The question here: at what pressure does the change in volume per atom of Co2Sn3Pb (Fmm2) reach −1.65 %, within 0.20 %? We answer it with HISS+SOC calculations in the unnamed code. In this set of calculations, runs are possible at 2, 4, 6 and 8 GPa and nowhere in between.

We start at 6 GPa and get −4.37 %. The value is too low, and one run alone does not show the direction, so we add a run at 4 GPa. Result: −3.04 %. Drawing a straight line through the last two results, we expect the target at about 1.9 GPa. At 2 GPa, the nearest setting we can use, the result is −1.59 %. That meets the target, so we stop after three runs.